Wanted is the strain along [0001] under uniaxial stress at which the minimum direct gap of Al2GaInO6 (R3) comes to 3.05 eV, give or take 0.01 eV. The answer comes from calculations with RPBE in the unnamed code. Results can be obtained at -2, -1, 0, +1 and +2 % only.

The search starts at +2 %. The result is 2.93 eV. The first run used an end setting. Its result is too low. So the remaining candidates all lie on one side. The run at 0 % comes next. It yields 3.02 eV. Joined by a straight line, the last two runs reach the target at about -0.7 %. So the next run is at -1 %, the nearest setting available. It gives 3.05 eV. This is within the tolerance of the target. The search ends with three runs in total.